Which of 15 crystals that contain aluminium has a band gap of 1.0 eV, within 0.2 eV? To find out, we calculate the band gap with PBE+D4 in VASP 6.6.1, one candidate at a time. Before these calculations, the structures had been relaxed with another method, PBE. Here are the candidates with their mean atomic mass, which is known in advance.

\begin{tabular}{lrr}
\hline
candidate & structure & mean atomic mass (u) \\
\hline
AlGaIn2N4 & Cm & 48 \\
AlAgTe2 & R-3m & 98 \\
Sr2AlCdBi4 & I-4m2 & 144 \\
Al2O3 & C2/m & 20 \\
Al2Ga2InSb5 & R3m & 92 \\
AlAs & zinc blende & 51 \\
AlAu & R-3m & 112 \\
AlCu3 & Pmmn & 54 \\
AlP & zinc blende & 29 \\
AlBP2 & R3m & 25 \\
AlGaIn2O6 & P-6m2 & 42 \\
Al5As3P2 & R3m & 42 \\
AlBAs2 & R3m & 47 \\
AlPO4 & P2\_1 & 20 \\
Al2CuAgO4 & P-6m2 & 36 \\
\hline
\end{tabular}

Earlier results for crystals that contain aluminium show that those with a higher mean atomic mass mostly have a smaller band gap. We used this to guide our choice of candidates.

1. First we calculate Sr2AlCdBi4, which gives 0.0 eV.
2. That lies below the target, so we move to AlAu, which has a lower mean atomic mass of 112 u. The calculation gives 0.0 eV.
3. That is too low. The next candidate should have a lower mean atomic mass, so we choose Al2Ga2InSb5, with 92 u, and obtain 0.0 eV.
4. Since we are below the target, we look for a lower mean atomic mass. For AlCu3 it is 54 u, and the result is 0.0 eV.
5. The result is below the target. Following the rule of thumb, we turn to a lower mean atomic mass and try AlP (29 u), which gives 1.6 eV.
6. A linear estimate from the last two results points to a mean atomic mass of roughly 38 u. Among the crystals not yet calculated, Al2CuAgO4 is nearest at 36 u, and we obtain 1.0 eV.

So this is the crystal that was sought, and the search ends at this point.